CaCdO2 (P4/mmm) and the biaxial strain in the (001) plane needed for a target density

At which biaxial strain in the (001) plane does the density of CaCdO2 (P4/mmm) reach 5.523 g/cm³, within 0.010 g/cm³? Calculations with PET-OMAD-S in UPET answer this. Each candidate setting must come from this list: 0, +1.2, +2.4 and +3.6 %.

Starting at 0 %, we get 5.798 g/cm³.

The value so far is too high. Since stretching a crystal usually lowers its density, the next run moves to +1.2 %, which gives 5.707 g/cm³.

Fitting a straight line to the last two runs, we expect the target at about +3.6 %. The run at +3.6 %, the nearest setting, returns 5.528 g/cm³.

This result lies close enough to the target of 5.523 g/cm³, and the search ends after three runs.